For PbSe (rock salt), we look for the thickness of a film with (110) faces at which the ionisation energy equals 5.06 eV to within 0.01 eV. Each run uses rSCAN in VASP. The crystal structures had been relaxed with PBE before these calculations. Runs are possible only at 4.4, 8.8, 13.2 and 17.6 Å, so the answer is limited to these settings.

At 13.2 Å, the first result is 4.92 eV.

The first value is too low, and one point gives no direction. The run at 17.6 Å returns 4.89 eV.

Wrong direction: the next run goes to 8.8 Å, on the opposite side, and yields 4.95 eV.

The last step went the right way but not far enough, so we continue to 4.4 Å. It gives 5.06 eV.

This is within the tolerance, so the search stops here.